We sought to identify which of 9 crystals of space group Cm has a minimum direct gap of 6.43 eV, to within 0.08 eV, by calculating the minimum direct gap of one candidate at a time with PBE0@PBE in GPAW 26.7.0. Prior to these calculations, all structures were relaxed with PBEsol. The following table gives the known mean atomic mass of each candidate.

<table>
<tr><th>candidate</th><th>mean atomic mass (u)</th></tr>
<tr><td>CsPTeH2O3</td><td>43</td></tr>
<tr><td>Mg5HgTe5S</td><td>83</td></tr>
<tr><td>RbPTeH2O3</td><td>37</td></tr>
<tr><td>KPTeH2O3</td><td>31</td></tr>
<tr><td>MgZnSi2O6</td><td>24</td></tr>
<tr><td>NaPTeH2O3</td><td>29</td></tr>
<tr><td>Al2Ga3Sb3As2</td><td>78</td></tr>
<tr><td>Al5As3P2</td><td>42</td></tr>
<tr><td>ZrHfW2N4O4</td><td>63</td></tr>
</table>

For crystals of space group Cm, previous calculations indicate that those with a higher mean atomic mass mostly have a smaller minimum direct gap, and the next candidate was chosen on this basis.

The search started with CsPTeH2O3, yielding 4.47 eV. With the result below the target, the search moved to NaPTeH2O3, whose mean atomic mass is lower at 29 u, and obtained 4.73 eV. To raise the value, a candidate with a lower mean atomic mass was selected. MgZnSi2O6, with 24 u, gave 6.39 eV. As the value lies within the tolerance, this is the crystal sought, found after three runs.